The surface energy of films with (110) faces and the selection of a candidate

In this section, 9 films with (110) faces were searched for one with a surface energy of 0.82 J/m² to within 0.03 J/m². The runs were made one after another with PBE in VASP 6.6.1. Earlier calculations had already given the mean nearest-neighbour distance for every candidate. These values are collected below.

| candidate | crystal structure | film | mean nearest-neighbour distance (Å) |
|---|---|---|---|
| AlNi(110) | CsCl type | 6.1 Å | 2.46 |
| Zn2GaNi3(110) | P4/mmm | 7.9 Å | 2.45 |
| NbNO(110) | I4_1md | 7.0 Å | 1.88 |
| MgAu(110) | CsCl type | 18.7 Å | 2.84 |
| CoRu2Sn(110) | Heusler | 8.8 Å | 2.57 |
| Li2MgCd(110) | Heusler | 7.1 Å | 2.84 |
| NbN(110) | I4_1md | 4.1 Å | 2.09 |
| HfTiSi2Ge2(110) | F222 | 6.5 Å | 2.53 |
| NiAu(110) | P4/mmm | 4.2 Å | 2.60 |

Among films with (110) faces, a larger mean nearest-neighbour distance had mostly gone with a lower surface energy in earlier results. The choice of candidates followed this trend.

A first calculation, for NiAu(110), gave a surface energy of 1.27 J/m². Since the result was too high, the search moved to MgAu(110), a crystal with a larger mean nearest-neighbour distance of 2.84 Å. Its value was 0.81 J/m². This result met the target of 0.82 J/m² within the tolerance, so the crystal sought had been identified after two runs.